A series of PBEsol calculations in Quantum ESPRESSO was undertaken to establish the biaxial strain in the (0001) plane at which the mean nearest-neighbour distance of LiOsO3 (R-3c) lies within 0.0060 Å of 1.9218 Å. Calculations can be carried out only at the following settings: -3, -1.5, 0, +1.5 and +3 %.

The initial run was made at 0 % and produced 1.9099 Å. It is established that stretching a crystal usually moves its atoms apart. Given that the value so far is too low, the next setting to examine is +3 %, and its result is 1.9566 Å. The target lies between the results at 0 % and +3 %, so the next run was made at +1.5 %, which lies between them. It gave 1.9418 Å. No setting was found. The settings 0 % and +1.5 % are neighbours, and their results enclose the target of 1.9218 Å, but each lies outside the tolerance. The result of 0 %, 1.9099 Å, is the closer one. By linear interpolation, the target corresponds to approximately +0.6 %.